This section looks for a shear modulus of 10.1 GPa among 9 crystals that contain phosphorus, with a tolerance of 2.0 GPa. Calculations use PBEsol in the unnamed code and are done one by one.

Earlier calculations give the formation energy for each candidate. These values are listed below.

<table>
<tr><th>candidate</th><th>structure</th><th>formation energy (eV/atom)</th></tr>
<tr><td>LaCrPO</td><td>P4/nmm</td><td>-1.9006</td></tr>
<tr><td>In3As2P</td><td>Pmm2</td><td>-0.1936</td></tr>
<tr><td>MgGePN</td><td>P3m1</td><td>-0.4208</td></tr>
<tr><td>Al4As3P</td><td>P-43m</td><td>-0.4684</td></tr>
<tr><td>Na2Ag7P3</td><td>C2/m</td><td>0.1040</td></tr>
<tr><td>HfRhP</td><td>half-Heusler</td><td>-1.0224</td></tr>
<tr><td>Al3InB2P6</td><td>Cm</td><td>-0.2695</td></tr>
<tr><td>Hf2AsP</td><td>P6_3/mmc</td><td>-1.2747</td></tr>
<tr><td>Nb2V2Si4As3P</td><td>I4mm</td><td>-0.6077</td></tr>
</table>

Among crystals that contain phosphorus, earlier results link a higher formation energy to a lower shear modulus in most cases. We use this to choose.

The first candidate is Al3InB2P6. Its shear modulus comes out at 54.5 GPa. To bring the value down, a crystal with a higher formation energy is chosen. This is Na2Ag7P3 (0.1040 eV/atom), which gives 9.5 GPa. That is within the tolerance, so this crystal is the one sought. The search took two runs.